Searching crystals that contain zinc for a given Debye temperature

This entry searches 12 crystals that contain zinc for one with a Debye temperature of 281.17 K, within 5.00 K. Each candidate is calculated in turn with PET-OMat-S in UPET. For each candidate, the mean nearest-neighbour distance is known from earlier calculations:

| candidate | structure | mean nearest-neighbour distance (Å) |
|---|---|---|
| ZnSiN2 | P3m1 | 1.79 |
| MgZnSe2 | Pca2_1 | 2.51 |
| ZnCd3Te2Se2 | Cm | 2.65 |
| Zn4CdSe3S2 | R3m | 2.43 |
| Zn2CdTe3 | Cm | 2.71 |
| Zn5HgTe4Se2 | P3m1 | 2.60 |
| Zn3Cd5SeS7 | P3m1 | 2.48 |
| Mg3Zn3Se5S | Cm | 2.48 |
| MgZnCd2Te3Se | Pmm2 | 2.69 |
| HfZn2Ga | P4/mmm | 2.83 |
| Nb2ZnCdO7 | C2 | 1.93 |
| Zn7Te5Se2 | R3m | 2.59 |

Among crystals that contain zinc, a larger mean nearest-neighbour distance has mostly gone with a lower Debye temperature in earlier results. That is a useful guide for picking the next candidate.

Starting with ZnSiN2, the calculation gives 657.27 K. Too high. Moving to a larger mean nearest-neighbour distance, the next choice is MgZnCd2Te3Se (2.69 Å), which yields 184.38 K. A linear estimate based on the last two results gives a mean nearest-neighbour distance of about 2.51 Å. Since MgZnSe2 is nearest among those left, at 2.51 Å, it is calculated next and gives 252.98 K. From a straight line through the last two points, the target corresponds to a mean nearest-neighbour distance of roughly 2.44 Å. Among the remaining crystals, Zn4CdSe3S2 with 2.43 Å comes closest. It gives 268.92 K. Since the result is below the target, a crystal with a smaller mean nearest-neighbour distance comes next. Nb2ZnCdO7, at 1.93 Å, gives 280.33 K. The result falls within the tolerance, so this crystal is the answer and no more candidates need checking.